## The transverse speed of sound of crystals that contain oxygen and the choice of a candidate

The search is for a crystal among 10 crystals that contain oxygen whose transverse speed of sound is 2.442 km/s, within 0.040 km/s. Candidates are calculated one at a time with HSE06 in the unnamed code. For each candidate the volume per atom is already known from earlier work of this kind and appears in the table that follows.

| candidate | volume per atom (Å³) |
|---|---|
| Y2O3 (Pnma) | 12.7 |
| Lu3MgO (Pm-3m) | 21.1 |
| La2TaN3O (Immm) | 14.7 |
| InIrO4 (I4_1md) | 11.6 |
| HfVSn2O8 (Immm) | 11.6 |
| GeO2 (I-42d) | 16.6 |
| MgNb2O6 (C2/m) | 12.4 |
| Cd2SeO (P-4m2) | 21.4 |
| BaSrO2 (P-3m1) | 18.6 |
| ZnSnO3 (R3c) | 11.2 |

For crystals that contain oxygen, previous results indicate that the transverse speed of sound is mostly lower where the volume per atom is larger. The search uses this to select candidates.

1. The first candidate is BaSrO2, whose transverse speed of sound comes out as 2.541 km/s.
2. The value exceeds the target, so the search moves to a larger volume per atom, taking Lu3MgO (21.1 Å³). Its result is 2.456 km/s.

With this result the search is complete after two runs, and this crystal is the one sought.